Using LDA in VASP, we search for the biaxial strain in the (001) plane that gives MnFe7 (P2/m) a maximum atomic spin moment of 2.247 μB, within 0.005 μB. All structures used here had first been relaxed with PBE. The choice is limited to 0, +1, +2 and +3 %, because runs were possible only at these settings.

At 0 %, the first calculation gives 2.184 μB.

With the first run at the limit of the range and its value too low, only the settings on the far side were left to try. +2 % came next and gave 2.245 μB. This is within the tolerance, so the search ended after two runs.